The goal is a density of 11.969 g/cm³ for LuAuGe (P6_3mc), within 0.007 g/cm³. The setting varied is the strain along [0001] under uniaxial stress. Calculations use PBE in GPAW. Runs are possible only at the following settings: -1, -0.5, 0, +0.5 and +1 %.

The starting setting is 0 %. The calculated value there is 12.018 g/cm³. The current value is too high. It is known that stretching a crystal usually lowers its density. The search therefore moves to +1 %, which gives 11.948 g/cm³. The linear estimate through the two latest points is +0.70 %. Rounded to an available setting, this is +0.5 %. The calculation there gives 11.983 g/cm³. The search ends without a match. The settings +0.5 % and +1 % are adjacent, and their results bracket the target of 11.969 g/cm³. Neither is close enough. The nearest result is 11.983 g/cm³, from +0.5 %. Interpolating linearly between them gives about +0.70 %.